# Tuning the maximum zone-centre phonon frequency without LO shift of AlAs (zinc blende) by biaxial strain in the (001) plane

At which biaxial strain in the (001) plane does the maximum zone-centre phonon frequency without LO shift of AlAs (zinc blende) reach 351 cm⁻¹, within 1 cm⁻¹? I answer this question with calculations using PBE in VASP. The available data are limited to the settings -3, -2, -1 and 0 %.

At 0 %, the starting point, the result is 346 cm⁻¹. I began at one end of the range of settings, and the result there was too low. All remaining candidates lie on the opposite side, so the second run uses -2 %. It gives 357 cm⁻¹.

A straight line through the last two runs reaches the target at about -0.9 %. The nearest available setting is -1 %, and there I obtain 351 cm⁻¹. This lies within the tolerance of the target, so I end the search here, after three runs.